At which biaxial strain in the (001) plane does the net spin moment per atom of MnFe2Co (P2/m) come to 1.957 μB, within 0.010 μB? We answer this with calculations using LDA in VASP 6.6.1. A relaxation with PBE precedes these calculations and fixes the structures. Runs are possible only at -2, -1, 0, +1 and +2 %, and the search therefore stays within this set.

The first run, at 0 %, gives 1.860 μB.

The result falls short of the target. We test -1 % to learn which way the value moves and get 1.796 μB.

The value moves away from the target, so we reverse direction and run at +1 %. We obtain 1.915 μB.

A linear estimate from the last two runs places the target near +1.7 %. We run at +2 %, the closest setting available, and obtain 1.959 μB.

The result meets the target of 1.957 μB within the tolerance, so the search stops here.